Searching crystals of space group Cm for a given band gap

The question now is which of 12 crystals of space group Cm has a band gap of 2.664 eV, to within 0.200 eV. I calculate the band gap with GLLB-SC in GPAW, one candidate at a time. The crystal structures had been relaxed beforehand with a different method, PBE. For every candidate the mean atomic mass is known in advance, as the following table shows.

```
candidate,mean atomic mass (u)
Si7GeSn2,50.7
GaAlN2,31.2
MgZnCd2Te4,103.1
Mg3Hg3Se5S,91.8
HfTi3O8,37.5
SiGe2PbSe5,86.2
Si4Ge5Sn,59.4
Zn2CdHgTe4,119.3
ZnCd3S4,66.4
AlGa3O6,33.2
ZrHf2GeO8,54.1
Rb4Si2GeCS2,54.7
```

I rely on a pattern seen earlier for crystals of space group Cm: those with a higher mean atomic mass mostly show a smaller band gap. To begin, I calculate HfTi3O8 and obtain a band gap of 4.021 eV. Too high, then. I move to Rb4Si2GeCS2, whose mean atomic mass is higher at 54.7 u, and get 2.651 eV. That meets the target 2.664 eV within the tolerance, so the search ends with this crystal.